# MgZn3O4 (Cc): finding the biaxial strain in the (001) plane that gives the wanted density

Our target is a density of 5.249 g/cm³ for MgZn3O4 (Cc), within 0.006 g/cm³. We vary the biaxial strain in the (001) plane and calculate each setting with LDA in SIESTA 5.4.2. We restrict the search to -3, -2, -1 and 0 %, since the setup allows runs at these settings only.

Our first run uses 0 % and returns 5.171 g/cm³.

The last run leaves the value too low. It is known that stretching a crystal usually lowers its density. Accordingly, the next run takes -1 %, giving 5.210 g/cm³.

By a linear estimate, the target lies at about -2.0 %. The run at -2 %, the nearest available setting, gives 5.252 g/cm³.

This lies within the tolerance, and the search closes after three runs.